Question: which of 14 crystals of space group Pm has a shear modulus of 19.4 GPa, within 0.6 GPa? We calculate the shear modulus one candidate at a time, using Stillinger-Weber in LAMMPS 22 Jul 2025. We already have volumes per atom for all candidates from earlier calculations. They are listed below.

```
candidate       volume per atom (Å³)
Cd2Hg2Se3S                     27.16
Zn5CdHg2S8                     21.68
Zn2Cd2SeS3                     22.89
Zn5CdHg2Te8                    30.27
Cd4Hg4SeS7                     25.34
Zn3Cd3Te2Se2S2                 26.00
Zn6Cd2TeSeS6                   22.53
Zn2Cd2TeSe3                    26.60
Zn3CdTe3S                      27.36
Zn3Cd3Te4SeS                   28.42
ZnCd4HgS6                      23.98
Zn5CdHg2Se8                    24.57
Cd10Te3Se5S2                   28.86
Hg4TeSeS2                      27.76
```

The choice is guided by earlier results for crystals of space group Pm. They show that a larger volume per atom mostly comes with a lower shear modulus.

Candidate 1 is Zn3Cd3Te2Se2S2. It gives 31.2 GPa. Above target. The next choice is Zn5CdHg2Te8, with a larger volume per atom of 30.27 Å³. Its result is 19.3 GPa. This crystal matches the target within the tolerance. The search is done.